This search sought the biaxial strain in the (001) plane giving TiRu (CsCl type) a volume per atom of 14.049 Å³, within 0.010 Å³. All runs used PBEsol with GPAW. Runs were possible only at -0.5, 0, +0.5 and +1 %.

At 0 %, the first run gave 14.138 Å³.

The value so far was too high. Since stretching a crystal usually gives it more volume, the next run used −0.5 %, which gave 14.044 Å³.

The tolerance was met at this point, and the search for 14.049 Å³ was complete.